## Finding the biaxial strain in the (010) plane that gives AlGa3O6 (Cm) a chosen band gap

For AlGa3O6 (Cm), I searched for the biaxial strain in the (010) plane that gives a band gap of 5.33 eV within 0.02 eV, using calculations with PBE0@PBE in GPAW. Before these calculations, I had relaxed the crystal structures with PBEsol. Runs were possible only at -1, 0, +1 and +2 %, so I had to choose from these values.

My first run, at +2 %, gave 4.92 eV. Since I had started at one end of the range and the result was too low, I could only move in one direction. I chose +1 % next, and it gave 5.07 eV.

I drew a straight line through my last two results, which crosses the target near -0.7 %. The nearest setting available was -1 %, giving 5.33 eV. The result is within the tolerance, which ended the search after three runs.

The runs I made, listed in the same order as I did them, are shown in this table.

| strain (%) | band gap (eV) |
|---|---|
| 2 | 4.92 |
| 1 | 5.07 |
| -1 | 5.33 |